# Target volume per atom of GaAl3As4 (P-43m): scan over share of Al replaced by B

We searched for the share of Al replaced by B that brought the volume per atom of GaAl3As4 (P-43m) to 16.7 Å³, within 0.4 Å³, using PET-MAD-S 1.6 calculations in UPET 0.3.1. Calculations were possible only at 0, 33.3, 66.7 and 100 %, so the search was restricted to these settings.

A first run was made at 100 %. It gave 15.8 Å³.

The first result, obtained at the end of the available range, was too low. Only one direction was left to search, and 66.7 % was tried next. It gave 18.0 Å³.

The search ended without a match. Between 66.7 % and 100 %, which are neighbours among the available settings, the result crossed 16.7 Å³, yet neither value was close enough. Of the two, 100 % was closer with 15.8 Å³. Interpolating linearly gave an estimate of about 86 %.